### Search among crystals of three elements for a crystal with the wanted minimum direct gap

The goal is a minimum direct gap of 2.0 eV, with a tolerance of 0.1 eV. We go through 8 crystals of three elements one at a time and calculate the minimum direct gap with PBE in GPAW. Earlier calculations give the volume per atom of each candidate, as listed below.

| candidate | structure | volume per atom (Å³) |
|---|---|---|
| NaZnF3 | Pnma | 12.24 |
| GeSeS | Cc | 27.44 |
| KAuTe5 | Ibam | 39.57 |
| CsTlF3 | Fm-3m | 23.07 |
| RbGeBr3 | cubic perovskite | 34.45 |
| CsRbAu2 | Heusler | 39.67 |
| AlAuO2 | P6_3/mmc | 11.61 |
| ZrHfO4 | Cmmm | 12.93 |

The search draws on earlier results for crystals of three elements, which show that a larger volume per atom mostly comes with a smaller minimum direct gap.

We start with RbGeBr3, which gives 0.6 eV. Too low, so we turn to CsTlF3, whose volume per atom of 23.07 Å³ is smaller. It gives 2.7 eV. We next calculate GeSeS, whose volume per atom of 27.44 Å³ lies nearest to the estimate of about 26.86 Å³ from a straight line through the last two results. It gives 2.0 eV. That identifies the crystal in question, which ends the search after three runs.